To find the pressure at which the elastic constant C12 of Ir (fcc) comes to 279.34 GPa within 3.00 GPa, we ran PBEsol calculations in Quantum ESPRESSO. Runs were only possible at 0, 4, 8 and 12 GPa.

We started at 0 GPa, which gave 256.76 GPa.

After the first run at the end of the range gave too low a value, the only settings left were on one side of it. We ran 4 GPa next. The result was 273.17 GPa.

The direction was right, but the step fell short. We went further, to 8 GPa, and got 289.38 GPa.

We found no setting that hit 279.34 GPa within the tolerance. The neighbouring settings 4 GPa and 8 GPa fell on either side of it, and the closer result came from 4 GPa, at 273.17 GPa. A straight line through both results crossed the target near 5.5 GPa.